### Crystals of space group Cc: selection by band gap

For 11 crystals of space group Cc, the question is which one reaches a band gap of 4.0 eV within 0.2 eV. One candidate after another is calculated with PBE, using Quantum ESPRESSO 7.5. The calculations start from structures previously relaxed with PBEsol.

The table below gives the mean atomic mass of each candidate, which is available in advance.

<table>
<tr><th>candidate</th><th>mean atomic mass (u)</th></tr>
<tr><td>HfSiN2O</td><td>50</td></tr>
<tr><td>TiSiP2O</td><td>31</td></tr>
<tr><td>Ga3AsP2</td><td>58</td></tr>
<tr><td>TiSiN2O</td><td>24</td></tr>
<tr><td>SiGeN2O</td><td>29</td></tr>
<tr><td>Cd2PbS3</td><td>88</td></tr>
<tr><td>MgZn3Hg2Se6</td><td>91</td></tr>
<tr><td>LiSbSeS</td><td>60</td></tr>
<tr><td>SiCO4</td><td>17</td></tr>
<tr><td>Al3AsP2</td><td>36</td></tr>
<tr><td>GaAgTeSe</td><td>96</td></tr>
</table>

Guided by earlier results for crystals of space group Cc, in which a higher mean atomic mass mostly came with a smaller band gap, the search picks its candidates accordingly.

1. First in line is LiSbSeS. Its calculated band gap is 0.0 eV.
2. Because the last result is too low, SiCO4 is chosen next for its lower mean atomic mass, 17 u. It yields 6.9 eV.
3. The last two results, on a straight line, point to a mean atomic mass near 35 u. Among the candidates not yet calculated, Al3AsP2 (36 u) lies nearest and gives 1.5 eV.
4. A straight line through the last two results places the target at a mean atomic mass of about 27 u. Of the remaining candidates, SiGeN2O comes closest (29 u), and it gives 3.9 eV.

The result matches the target of 4.0 eV within the tolerance, so this is the crystal that was looked for.